The aim is to find the biaxial strain in the (100) plane at which the density of AlCu (C2/m) reaches 5.16 g/cm³, within 0.01 g/cm³. Calculations with PBE in the unnamed plane-wave code answer this. The available runs cover the settings 0, +0.8, +1.6 and +2.4 %. No other setting can be run.

A first calculation is made at 0 %. It yields 5.33 g/cm³. The last result was too high. The correction follows from the fact that stretching a crystal usually lowers its density. The next run was made at +0.8 %. This gave 5.27 g/cm³. A linear estimate from the last two results points to about +2.27 %. The run at +2.4 %, the closest available setting, gives 5.16 g/cm³. The target was 5.16 g/cm³, and this result lies within the tolerance. The search therefore ends.